The question is which biaxial strain in the (0001) plane brings the volume per atom of MgI2 (CdI2 type) to 33.766 Å³, within 0.080 Å³. Each run uses r2SCAN+D3(BJ) in the unnamed code. The search is limited to runs at -1.6, -0.8, 0, +0.8 and +1.6 %.

The search starts at 0 % and gets 34.382 Å³.

It is known that stretching a crystal usually gives it more volume. With the current value too high, the next setting is -0.8 %, giving 33.981 Å³.

On a straight line through the last two points, the target lies at about -1.23 %. A run at the nearest setting, -1.6 %, gives 33.575 Å³.

No available setting hits 33.766 Å³. The results for the neighbours -1.6 % and -0.8 % bracket it without either falling within tolerance. The best is -1.6 % at 33.575 Å³. Linear interpolation estimates about -1.22 %.

All runs, in the order made:

```
strain (%)  volume per atom (Å³)
0                         34.382
-0.8                      33.981
-1.6                      33.575
```